Using PBEsol in GPAW, we search 12 crystals that contain tungsten for one with a density of 14.23 g/cm³, allowing a deviation of 0.40 g/cm³. Candidates are calculated one at a time.

Before the search begins, the mean atomic mass is known for every candidate. The table lists these values.

```
candidate   structure  mean atomic mass (u)
Al5W             R-3c                 53.12
Pt2W             Immm                191.33
ZrVWC2            R3m                 70.01
MnWSi2           Amm2                 73.74
Ni2WMo           Pmm2                 99.29
TaW3Si6Ge2         Cm                 87.19
CoW15           Pm-3m                176.03
W2SiC           P-6m2                101.94
Ta2IrW         P4/mmm                184.49
W2GeC        P6_3/mmc                113.08
MgW2O6          P-31m                 54.22
TaWC2             P-6                 97.20
```

The choice of candidate is guided by earlier results for crystals that contain tungsten, in which a higher mean atomic mass mostly came with a higher density.

The first candidate is MnWSi2, with a density of 9.45 g/cm³. Too low. The next choice is W2GeC, with a higher mean atomic mass of 113.08 u, and it yields 14.28 g/cm³. That is close enough to 14.23 g/cm³, and the search among the crystals is complete.